This search determines the share of Cd replaced by Mg that brings the Debye temperature of CdO (rock salt) to 282.6 K (tolerance 20.0 K). Each run is a CHGNet 0.3.0 calculation in the chgnet package. Runs are available only at 0, 25, 50, 75 and 100 %.

At 50 %, the starting point, the result is 421.6 K. The result is above the target. To learn the direction, a run at 0 % follows, which gives 291.8 K. This is within the tolerance, and the search ends.